Wanted is the strain along [010] under uniaxial stress at which the mean nearest-neighbour distance of KSn2BiO6 (Amm2) comes to 2.162 Å, give or take 0.001 Å. The answer comes from calculations with PBE in VASP. Runs are possible only at -2, -1, 0, +1 and +2 %.

The first run is at 0 % and gives 2.155 Å. So far the value is too low. It is known that stretching a crystal usually moves its atoms apart. This points to +1 % as the next setting. The result is 2.159 Å. A linear estimate from the last two runs puts the target at about +1.8 %. The closest setting on offer is +2 %. It gives 2.162 Å. The result is close enough to the target. No further runs are needed.